This search concerned the strain along [0001] under uniaxial stress needed for Al5GaN6 (P3m1) to reach a minimum direct gap of 5.668 eV, within 0.020 eV. The minimum direct gap was calculated with PBE0@PBE, using GPAW. These calculations were based on structures that had earlier been relaxed with PBEsol. Only the settings -2.4, -1.2, 0, +1.2 and +2.4 % were available for the runs.

The search began at 0 %, which gave 5.493 eV.

The value lay below the target, but one run did not indicate the direction of change. A second run at +2.4 % gave 5.217 eV.

A straight line through the last two runs reached the target at about -1.5 %. The nearest available setting was -1.2 %, which gave 5.613 eV.

The change had been in the right direction but too small, so -2.4 % was tried next and gave 5.660 eV.

The result lay within the tolerance of the target, so the search for 5.668 eV was complete after four runs.